# Target band gap among crystals that contain lanthanum

The question here is which of the 10 crystals that contain lanthanum comes to a band gap of 4.3 eV, to within 0.2 eV. Calculations are done one candidate at a time, with LDA in CP2K. Before these calculations, all geometries had been optimised using PBEsol. The mean atomic mass of each candidate is already known and is listed below.

| candidate | structure | mean atomic mass (u) |
|---|---|---|
| LaScFeBiO6 | R3 | 54.5 |
| LaIn6 | P4/nbm | 118.3 |
| La3AlFe2O9 | Cmmm | 46.6 |
| LaYSc2O6 | Pmn2_1 | 41.4 |
| La2SO2 | P-3m1 | 68.4 |
| CsLaTi2S6 | P-6m2 | 56.0 |
| La2ScInO6 | P2_1/c | 53.4 |
| La3YSc4O12 | Pm | 43.9 |
| La2Ga3In9 | Cm | 108.6 |
| La2MnAlO6 | C2/m | 45.6 |

For crystals that contain lanthanum, earlier results link a higher mean atomic mass to a smaller band gap in most cases, so candidates were chosen with this in mind. A first calculation for La2ScInO6 returns 3.6 eV. The value is below the target, so La3YSc4O12 is chosen for its lower mean atomic mass of 43.9 u. Its result is 4.1 eV. This crystal is therefore the one sought, and the search ends here.